Which biaxial strain in the (11-20) plane gives Y (hcp) a Drude plasma energy of 4.048 eV, within 0.010 eV? Runs with PBEsol in Quantum ESPRESSO 7.5 settle the question. Calculations are available only at the following settings: -1.5, -0.75, 0, +0.75 and +1.5 %.

The search begins at 0 %, with a result of 4.132 eV.

A second run is needed to find the direction, since the value is too high. At -0.75 % it gives 4.175 eV.

By a linear estimate, the target lies at about +1.47 %. The next run uses the nearest available setting, +1.5 %, and gives 4.001 eV.

The last two runs, joined by a straight line, meet the target at about +0.89 %. The run at +0.75 %, the nearest available, gives 4.054 eV.

This is within the tolerance, which ends the search after four runs.

The following table gives every run in order of execution.

```json
[
  {"strain (%)": 0, "Drude plasma energy (eV)": 4.132},
  {"strain (%)": -0.75, "Drude plasma energy (eV)": 4.175},
  {"strain (%)": 1.5, "Drude plasma energy (eV)": 4.001},
  {"strain (%)": 0.75, "Drude plasma energy (eV)": 4.054}
]
```